Using N12 in VASP, calculate the maximum gap near the Fermi level of 8 point defects in crystals that contain sulfur one by one until one comes to 1.016 eV within 0.030 eV. Change in volume per atom for each candidate, from earlier calculations:

| candidate | crystal structure | defect | change in volume (%) |
|---|---|---|---|
| ZnCd5Se2S4 | Cm | Cl-doped, cell of 24 atoms | 2.830 |
| SnS2 | Fd-3m | Te-doped, cell of 48 atoms | 1.403 |
| Cu2HgGeS4 | I-42m | Ag-doped, cell of 32 atoms | −0.801 |
| AlCu2BS4 | I-4 | Sn-doped, cell of 32 atoms | 3.065 |
| Ag3PS4 | Pmn2_1 | Se-doped, cell of 32 atoms | 0.886 |
| Cu2GeSe2S | Cmc2_1 | P-doped, cell of 36 atoms | −0.257 |
| CuInS2 | P-4m2 | P-doped, cell of 32 atoms | 0.119 |
| CdS | zinc blende | Fe-doped, cell of 32 atoms | −1.881 |

Guide for the search: among point defects in crystals that contain sulfur, the change in volume per atom and the maximum gap near the Fermi level have mostly risen together in earlier results, a larger change in volume per atom going with a larger maximum gap near the Fermi level.

First candidate: P-doped Cu2GeSe2S, maximum gap near the Fermi level 0.275 eV. Too low, so next a crystal with a larger change in volume per atom: Cl-doped ZnCd5Se2S4 (change in volume per atom 2.830 %), which gives 1.056 eV. Too high, so next a crystal with a smaller change in volume per atom: Te-doped SnS2 (change in volume per atom 1.403 %), which gives 1.018 eV. This is the crystal sought (target 1.016 eV). Search stopped after three runs.